# Adjusting biaxial strain in the (0001) plane to obtain a given minimum optical phonon frequency for ZrN (NiAs type)

Aim: the biaxial strain in the (0001) plane that brings the minimum optical phonon frequency of ZrN (NiAs type) to 186 cm⁻¹, within 1 cm⁻¹. Method: WC in SIESTA. The set of settings I can compute is fixed to -4.5, -3, -1.5 and 0 %, and no other setting can be checked.

My first calculation is at 0 %, with a result of 180 cm⁻¹. The first run, at the extreme end of the available settings, gave a result that was too low, so only the settings on one side of it remain. I continue with −3 %, which gives 191 cm⁻¹. The linear estimate from the last two runs is about −1.6 %. The closest setting is −1.5 %. It gives 187 cm⁻¹. This is within the tolerance, so I stop here.